Screening crystals of space group Cmmm for a target Debye temperature

To find a Debye temperature of 297 K within 10 K among 10 crystals of space group Cmmm, we calculated the candidates one at a time with PET-OMat-S in UPET 0.3.1. Here is the mean nearest-neighbour distance for each candidate, taken from earlier calculations.

```json
[
  {"candidate": "InMoO4", "mean nearest-neighbour distance (Å)": 2.00},
  {"candidate": "NbAl", "mean nearest-neighbour distance (Å)": 2.83},
  {"candidate": "Y2MgNiAu", "mean nearest-neighbour distance (Å)": 2.83},
  {"candidate": "MnFeNiPt", "mean nearest-neighbour distance (Å)": 2.45},
  {"candidate": "MoTe2O9", "mean nearest-neighbour distance (Å)": 1.92},
  {"candidate": "Al3Sn", "mean nearest-neighbour distance (Å)": 3.02},
  {"candidate": "SiTeO4", "mean nearest-neighbour distance (Å)": 1.88},
  {"candidate": "TaNb", "mean nearest-neighbour distance (Å)": 2.86},
  {"candidate": "CaZn3Pd2", "mean nearest-neighbour distance (Å)": 2.68},
  {"candidate": "TaNbO4", "mean nearest-neighbour distance (Å)": 2.04}
]
```

Since earlier results for crystals of space group Cmmm show a larger mean nearest-neighbour distance mostly going with a lower Debye temperature, the search follows that pattern when choosing candidates.

1. First up is TaNbO4. Its Debye temperature comes out at 510 K.
2. Since that is too high, we pick NbAl, whose mean nearest-neighbour distance is larger at 2.83 Å. Its result is 444 K.
3. That is too high, so next comes a crystal with a larger mean nearest-neighbour distance: Al3Sn, at 3.02 Å. It gives 288 K.

That matches the target of 297 K, so the search ends here.